Candidates for a given elastic constant C12 from crystals of space group P6_3/mmc

The goal is to find, among 10 crystals of space group P6_3/mmc, a crystal with an elastic constant C12 of 41 GPa. A deviation of 2 GPa is accepted. The elastic constant C12 of each candidate is computed separately with r2SCAN in the unnamed plane-wave code.

The candidates and their mean nearest-neighbour distances, known from earlier calculations, are shown in the table below.

```
candidate  mean nearest-neighbour distance (Å)
NbPbS2                                  2.5951
LiNbBr3                                 2.5130
AlCuO2                                  1.8716
MnAl2Si                                 2.4564
Ti2AlB                                  2.3693
Na2Se                                   2.9448
GaCuO2                                  1.8844
InCuO2                                  1.9173
C                                       1.5369
Zr2InC                                  2.5224
```

Among crystals of space group P6_3/mmc, a larger mean nearest-neighbour distance mostly goes with a lower elastic constant C12. The search uses this rule to choose the next candidate. First, Zr2InC is calculated. The result is 66 GPa. This is too high. A crystal with a larger mean nearest-neighbour distance is next: Na2Se, with 2.9448 Å. It gives 41 GPa. This is the crystal that was looked for. No further candidates need to be checked.